Finding the strain along [001] under uniaxial stress that gives NaHO (P2_1/m) a target minimum direct gap

For NaHO (P2_1/m), the strain along [001] under uniaxial stress is changed until the minimum direct gap comes to 2.818 eV, within 0.005 eV. Method: PBE. Program: ABINIT. Runs are available only at -1.6, -0.8, 0, +0.8 and +1.6 %.

The search starts at 0 %. The result is 2.860 eV. The result is too high. One point does not give a direction. So the next run is at −1.6 %, giving 2.916 eV. The value moved the wrong way. Going to the other side, at +0.8 %, gives 2.841 eV. The last two runs, joined by a straight line, point to about +1.54 %. The closest available setting is +1.6 %, which gives 2.816 eV. That is close enough to 2.818 eV. Search done after four runs.